To find at which share of Li replaced by Na the maximum zone-centre vibration frequency of Li2S (antifluorite) comes to 283.8 cm⁻¹, within 10.0 cm⁻¹, we ran calculations with PBEsol in VASP 6.6.1. Runs are possible at 0, 25, 50, 87.5 and 100 % and at no other setting.

The search begins at 100 %. The result is 246.5 cm⁻¹. The starting setting sat at the edge of what is available, and the value it produced is too low. That leaves only settings on one side. Running 87.5 % next gives 284.6 cm⁻¹. That result is close enough to 283.8 cm⁻¹, and the search stops.